## A worked search: formation energy across crystals of space group Pnma

This example shows how to search 12 crystals of space group Pnma for a formation energy of -0.53 eV/atom, to within 0.03 eV/atom, by calculating the formation energy of one candidate at a time with PET-OMAD-S in UPET. Here is the mean nearest-neighbour distance of each candidate, as found in earlier calculations.

| candidate | mean nearest-neighbour distance (Å) |
|---|---|
| TiPtSi | 2.46 |
| LiMgP | 2.56 |
| Na2S | 2.78 |
| BaCl2 | 3.09 |
| CsI3 | 3.12 |
| VSi | 2.41 |
| HfPtSi | 2.55 |
| VAs | 2.42 |
| CuBiS2 | 2.35 |
| ZrPtSi | 2.56 |
| Sc2PbTe4 | 2.92 |
| TaIrSi | 2.48 |

We can use earlier results for crystals of space group Pnma here: those with a larger mean nearest-neighbour distance mostly have a lower formation energy, so this guides the choice.

First, CsI3: the calculation gives -1.01 eV/atom. That falls short of the target, so we choose a candidate with a smaller mean nearest-neighbour distance, namely Sc2PbTe4 at 2.92 Å. The calculation gives -0.96 eV/atom. Too low. Following the rule of thumb, we move to a smaller mean nearest-neighbour distance and try Na2S (2.78 Å), which gives -1.04 eV/atom. The result for Na2S has moved away from the target, against the rule of thumb, so mean nearest-neighbour distance is not all that counts. We carry on with the search. Since the value is too low, we look for a smaller mean nearest-neighbour distance. HfPtSi has 2.55 Å, and its result is -1.17 eV/atom. This time the rule of thumb fails: HfPtSi is further from the target than before. So mean nearest-neighbour distance is not all that counts, and we keep going. We are below the target, so we go to CuBiS2, whose mean nearest-neighbour distance is smaller at 2.35 Å. This gives -0.33 eV/atom. Using a linear estimate from the last two results, the target should lie at a mean nearest-neighbour distance of about 2.40 Å. The nearest candidate left is VSi, at 2.41 Å, which gives -0.51 eV/atom. That is close enough to the target of -0.53 eV/atom, so the search ends with this crystal.